## Tuning the volume per atom of AgI (rock salt) by biaxial strain in the (001) plane

We seek the biaxial strain in the (001) plane at which AgI (rock salt) has a volume per atom of 28.966 Å³, to within 0.040 Å³. The volume per atom is calculated with PBE+D3 using SIESTA 5.4.2. Consider only -0.8, 0, +0.8 and +1.6 %, since runs at any other setting are not possible here.

At 0 %, the calculation yields 28.363 Å³.

The current result is too low. It is known that stretching a crystal usually gives it more volume. The search therefore moves to +0.8 %, which gives 28.660 Å³.

The line through the two most recent results meets the target at roughly +1.62 %. Rounded to an available setting, this is +1.6 %, giving 28.948 Å³.

The value is accepted. In total, three runs were made.